## ZnGeN2 (Pna2_1): minimum direct gap as a function of biaxial strain in the (001) plane

Which biaxial strain in the (001) plane gives ZnGeN2 (Pna2_1) a minimum direct gap of 2.050 eV? The tolerance is 0.010 eV. Runs with r2SCAN in VASP settle this. The crystal structures had been relaxed beforehand with PBE. Only the settings -2, -1, 0, +1 and +2 % are available for runs.

Starting at -1 % gives a value of 2.145 eV. This is too high. One run does not show which way to go. A second run at +1 % gives 2.051 eV. This lies within the tolerance, and the search ends.